# Determination of the biaxial strain in the (0001) plane at which Li2NbBiO6 (R-3) attains a target mean nearest-neighbour distance

Calculations with PET-MAD-S 1.6 in UPET 0.3.1 were used to establish the biaxial strain in the (0001) plane at which Li2NbBiO6 (R-3) attained a mean nearest-neighbour distance of 1.9681 Å, with a tolerance of 0.0010 Å. The grid of settings comprised -1, -0.5, 0, +0.5 and +1 % only.

The first run, at 0 %, gave 1.9591 Å.

Because stretching a crystal usually moves its atoms apart, and the result up to that point was too low, +0.5 % was chosen next. It gave 1.9649 Å.

According to a linear estimate based on the last two runs, the target lay at about +0.78 %. The next run was therefore made at +1 %, giving 1.9705 Å.

No setting met the tolerance. The target of 1.9681 Å lay between the results for +0.5 % and +1 %, which are neighbouring settings, but neither result was close enough. The closer one was +1 %, with 1.9705 Å. Linear interpolation between the two results placed the target at about +0.79 %.